Problem: at which biaxial strain in the (001) plane does the volume per atom of CoRuMo2Si2 (Pmmm) reach 15.270 Å³, to within 0.040 Å³? We answer this with PBE calculations in Quantum ESPRESSO 7.5. Keep in mind that calculations are available only at -2.4, -1.2, 0, +1.2 and +2.4 %, so the answer has to be one of these settings.

We start at −2.4 % and obtain 15.111 Å³.

So far the result is too low. Recall that stretching a crystal usually gives it more volume. Following that, we try −1.2 % next and obtain 15.276 Å³.

The target is met within the tolerance, and the search is complete.

For the record, interpolation between the runs places exactly 15.270 Å³ near −1.24 %.